Among 12 films that contain phosphorus, we seek an ionisation energy of 5.32 eV, within 0.04 eV. Each trial is one r2SCAN calculation in VASP. The structures had been relaxed beforehand with a different method, PBEsol. Start from band gap, known for each candidate from earlier calculations.

| candidate | crystal structure | film | band gap (eV) |
|---|---|---|---|
| Al3GaSb3P(010) | Cm | 10.6 Å | 0.75 |
| Al3As2P(100) | I-4m2 | 5.9 Å | 0.55 |
| InP(10-10) | wurtzite | 14.4 Å | 1.36 |
| Al2AsP(11-20) | R3m | 9.9 Å | 1.15 |
| NiP2O6(11-20) | P-31m | 6.7 Å | 2.34 |
| CaLiP(10-10) | P-62m | 18.0 Å | 1.31 |
| B3PN2(11-20) | P3m1 | 8.3 Å | 0.37 |
| Al3In2AsP4(11-20) | R3m | 8.0 Å | 1.66 |
| Al4SbAs2P(11-20) | R3m | 10.2 Å | 0.67 |
| In3SbPN(11-20) | P3m1 | 6.1 Å | 0.29 |
| Ga3AsP2(11-20) | P3m1 | 5.8 Å | 0.53 |
| B4PN3(11-20) | P3m1 | 4.0 Å | 0.53 |

For films that contain phosphorus, earlier results show that those with a larger band gap mostly have a higher ionisation energy, so the choice follows band gap. The first candidate is Al3In2AsP4(11-20), with an ionisation energy of 5.76 eV. To bring the value down, we choose a smaller band gap. InP(10-10) has 1.36 eV and gives 5.35 eV. This is the one looked for. It agrees with 5.32 eV within the tolerance.